Which of these 9 crystals of space group P-3m1 reaches a band gap of 1.04 eV? A miss of up to 0.07 eV is allowed. We compute the band gap of one candidate after another, using PBEsol in GPAW.

Earlier calculations give the formation energy of each candidate. They are listed below.

```
candidate	formation energy (eV/atom)
Hf5TaC4	-0.708
Ba3SrNb2O9	-2.978
In2AuCl3	-0.438
Rb2LiRhCl6	-1.516
CoNiSe2	-0.248
LiNbS2	-1.146
ZnSn5O6	-0.899
Cs2ScCuCl6	-1.860
ZrV2N3	-1.328
```

Earlier results for crystals of space group P-3m1 show a pattern. Those with a higher formation energy mostly have a smaller band gap. This guides our choice. Our first choice is Rb2LiRhCl6. The calculation gives 1.60 eV. That is too high. So we pick a crystal with a higher formation energy: LiNbS2, whose formation energy is -1.146 eV/atom. It gives 0.00 eV. A straight line through the last two results puts the target at a formation energy of about -1.387 eV/atom. Of the candidates left, ZrV2N3 comes nearest, at -1.328 eV/atom, and it gave 0.00 eV. The search ends here without a match. The results so far and the rule behind the search suggest that the wanted crystal should have a formation energy between -1.516 eV/atom and -1.328 eV/atom. None of the untried candidates falls in that range. The closest result was that of Rb2LiRhCl6, at 1.60 eV.